**Crystals that contain niobium: selection by formation energy**

Among 9 crystals that contain niobium, a crystal is sought whose formation energy equals -0.54 eV/atom, within 0.08 eV/atom. Each candidate is calculated in turn with LDA in GPAW 26.7.0.

Each candidate's mean nearest-neighbour distance, from earlier calculations, appears in the table below.

```
candidate  structure  mean nearest-neighbour distance (Å)
NbAlPb2O6      Fm-3m                                 2.08
NbV2W3          Cmmm                                 2.61
NbMoN2      P6_3/mmc                                 2.14
NbWSi4          C2/m                                 2.62
Li2NbSbO6        R-3                                 1.96
TiNbSi4         C2/m                                 2.47
HfNbN2        P4/mmm                                 2.20
Sr2NbAlO6     P4/mmm                                 2.06
Nb3Al3N8         P-6                                 1.85
```

Guided by earlier results for crystals that contain niobium, in which a larger mean nearest-neighbour distance mostly came with a higher formation energy, the search picks its candidates accordingly.

1. The search starts with Sr2NbAlO6, whose formation energy is found to be -3.37 eV/atom.
2. This is too low, so a crystal with a larger mean nearest-neighbour distance comes next: NbWSi4, whose mean nearest-neighbour distance is 2.62 Å. It gives -0.49 eV/atom.

With this value inside the tolerance, the search is complete after two runs.